# Adjusting share of Ni replaced by Pt to reach a target Debye temperature in AlNi3 (Cu3Au type)

Calculations at the PBEsol level in the unnamed code are used here to find at which share of Ni replaced by Pt the Debye temperature of AlNi3 (Cu3Au type) equals 385.56 K, within 9.00 K. Runs are possible only at the following settings: 0, 16.7, 50, 83.3 and 100 %.

Starting at 16.7 %, the calculation gives 465.36 K. The result lies above the target. To find out which way to move, a second run is made at 50 %, giving 391.77 K. The search is complete after two runs, since the value meets the tolerance.